At what share of N replaced by P does the volume per atom of AlN (rock salt) reach 12.532 Å³, to within 0.400 Å³? We answer this with calculations using vdW-DF3-opt2 in Quantum ESPRESSO 7.5. Runs are available at 0, 25, 50, 75 and 100 % only, so the answer must be sought among these settings.

Starting at 100 %, the result is 16.242 Å³.

The opening run, at an extreme setting, gave too high a value. That leaves settings on a single side. Next is 50 %, with a result of 12.607 Å³. That result is close enough to the target of 12.532 Å³, and the search ends after two runs.